**The formation energy of crystals of four elements and the search for a target value**

The task here is to find, among 10 crystals of four elements, a crystal whose formation energy is −0.458 eV/atom within 0.070 eV/atom. Each candidate is calculated in turn with PBEsol in VASP. For each candidate, the volume per atom is already known from earlier calculations, and we list it below.

```
candidate   structure  volume per atom (Å³)
ScGa2InN4       P-42m                13.027
Mg2SnSe2S        I4mm                21.843
SiGeSn2O8        Cmmm                10.361
Ti2PtMoSi4         Pm                14.637
Al7GaAs6P2       Imm2                22.250
NaTlSb2Te4       C2/m                31.669
TaNbMoSi6          P2                13.983
ZnCdSn6Te8     I4/mmm                29.507
Ti3V3Si2Ge      P-62m                14.345
Hf4ZnCdO10       Amm2                13.684
```

To guide the choice, we rely on earlier results for crystals of four elements: in these, a larger volume per atom is mostly found together with a higher formation energy.

1. Starting with ZnCdSn6Te8, we obtain a formation energy of −0.251 eV/atom.
2. To bring the value down, the next candidate is Al7GaAs6P2, with a smaller volume per atom, namely 22.250 Å³. Its result is −0.443 eV/atom.

This value lies within the tolerance of the target, so this crystal is the one we were looking for.